Searching among crystals that contain gold for a target Young's modulus

Which of the 12 crystals that contain gold reaches a Young's modulus of 70.8 GPa, within 3.0 GPa? The candidates are calculated in turn with PET-OMAD-S, using UPET.

The volume per atom of each candidate is known from earlier calculations and is listed in the following table.

| candidate | structure | volume per atom (Å³) |
|---|---|---|
| AgAuPd6Sn4 | C2/m | 16.864 |
| AuPdPb4 | I422 | 24.151 |
| InAu2Bi3 | P4/mmm | 24.709 |
| Y3Cu2Au | P-3m1 | 20.926 |
| ScAuSn | half-Heusler | 21.999 |
| YAu2Sn | Heusler | 20.759 |
| Cu4AuSn | C2 | 13.965 |
| Al2CuAu | P2/m | 14.774 |
| CsAu4Se3 | P4/mmm | 23.827 |
| Ga2Au | antifluorite | 18.735 |
| ScAuO2 | R-3m | 13.535 |
| Ga3In2AuBi6 | P3m1 | 33.669 |

Earlier results for crystals that contain gold show that those with a larger volume per atom mostly have a lower Young's modulus. This guides the choice of the next candidate.

The search opens with CsAu4Se3. Its Young's modulus is 28.2 GPa. This is too low, so a crystal with a smaller volume per atom is chosen next: AgAuPd6Sn4, with a volume per atom of 16.864 Å³. It gives 74.8 GPa. According to a straight line through the last two points, the target lies at a volume per atom of about 17.462 Å³. The remaining candidate closest to this is Ga2Au (18.735 Å³), giving 33.6 GPa. After three runs, the search ends without a match. The results so far, together with the rule that guided the search, place the wanted crystal at a volume per atom between 16.864 Å³ and 18.735 Å³, yet none of the remaining candidates falls within that interval. The closest result was obtained for AgAuPd6Sn4, at 74.8 GPa.